**Picking a candidate from crystals that contain gallium with a given maximum zone-centre phonon frequency without LO shift**

To find which of 10 crystals that contain gallium has a maximum zone-centre phonon frequency without LO shift of 227.1 cm⁻¹ within 20.0 cm⁻¹, I calculated the maximum zone-centre phonon frequency without LO shift for one candidate at a time with PET-OMat-S in UPET.

Here are the bulk moduli of the candidates, taken from calculations done before:

| candidate | structure | bulk modulus (GPa) |
|---|---|---|
| AlGaIn6N8 | P3m1 | 132.02 |
| ScAl2Ga2N5 | C2/m | 217.66 |
| Al5GaSb3P3 | Cm | 58.09 |
| GaBP2 | P-4m2 | 110.45 |
| GaAgHg2Te4 | I-42m | 35.40 |
| AgGaS2 | I-42d | 60.34 |
| GaIn6SbAs6 | R3m | 48.00 |
| GaIn2B2P5 | R3m | 79.46 |
| AlGaInN3 | P6_3mc | 152.87 |
| AlGa2As3 | Imm2 | 61.82 |

A rule of thumb from earlier work on crystals that contain gallium: where the bulk modulus is higher, the maximum zone-centre phonon frequency without LO shift is mostly higher. This guides the choice here.

The first candidate is AlGaIn6N8, and its maximum zone-centre phonon frequency without LO shift comes out at 644.9 cm⁻¹.

We are above the target, so I chose GaAgHg2Te4, which has a lower bulk modulus (35.40 GPa). The calculation gives 180.2 cm⁻¹.

A linear estimate from the last two results suggests a bulk modulus of about 45.15 GPa. Among those left, GaIn6SbAs6 is closest with 48.00 GPa. Its result is 234.1 cm⁻¹.

So this crystal is the one, found after three runs.